The question was at which biaxial strain in its plane the film height of ZrTaSe4 (single layer) reached 3.262 Å, within 0.005 Å. We answered it with PET-OMat-S calculations in UPET 0.3.1. We could run the calculations at 0, +0.8, +1.6 and +3.2 % and at no other settings.

At +1.6 %, the first run gave 3.239 Å. That was too low. One run did not show which way to go, so we tried +3.2 %. It gave 3.186 Å. Fitting a straight line to the last two points gave about +0.91 %. At +0.8 %, the nearest available setting, the value was 3.264 Å. The target was 3.262 Å, and this result fell within the tolerance. The search ended.